Search over 10 crystals of three elements. Target longitudinal speed of sound: 7.57 km/s within 0.20 km/s. Each candidate is a separate SevenNet-l3i5 calculation in SevenNet 0.13.0. The following table gives the mean nearest-neighbour distance of each candidate. All values come from earlier calculations.

\begin{tabular}{lrr}
\hline
candidate & structure & mean nearest-neighbour distance (Å) \\
\hline
TaV3B4 & P-1 & 2.0268 \\
InAu2Pd & P3m1 & 2.8277 \\
Co3Ni3Cu2 & P4mm & 2.4741 \\
Lu2Si2O7 & C2/m & 1.7447 \\
FeTeS & Pmn2\_1 & 2.3512 \\
Fe2Co2Ni & R3m & 2.4743 \\
HfTi3Si8 & C222 & 2.5650 \\
Mn2CoNi & P2/m & 2.4481 \\
NiPdSn2 & Pmc2\_1 & 2.6243 \\
GaIn3Sb4 & P-43m & 2.7773 \\
\hline
\end{tabular}

For crystals of three elements, earlier results link mean nearest-neighbour distance and longitudinal speed of sound. A larger mean nearest-neighbour distance mostly means a lower longitudinal speed of sound. The next candidate is chosen on that basis.

First: InAu2Pd. Result: 2.95 km/s. The result is below the target. TaV3B4 has a smaller mean nearest-neighbour distance (2.0268 Å) and is tried next. It gives 7.62 km/s. The target was 7.57 km/s. This crystal meets it. No further candidates are needed.